The pressure at which LuNbSiGeO8 (I-4m2) reaches a chosen lattice parameter c

Using PBE in VASP, we calculate the lattice parameter c of LuNbSiGeO8 (I-4m2) at several values of the pressure until it reaches 6.07 Å, within 0.01 Å. Calculations are available only at 0, 2, 4 and 8 GPa, so the answer has to be chosen from among these settings.

Starting at 0 GPa, the result is 6.12 Å. The result up to now is too high. It is known that pressure usually shortens the lattice parameters, so the setting should be changed in that sense, and we therefore try 2 GPa, obtaining 6.11 Å. Drawing a straight line through the last two results, we expect the target near 10.0 GPa. We therefore run at 8 GPa, the closest available setting, and obtain 6.07 Å. Since this lies within the tolerance of the target value, we stop here, having made three runs in total.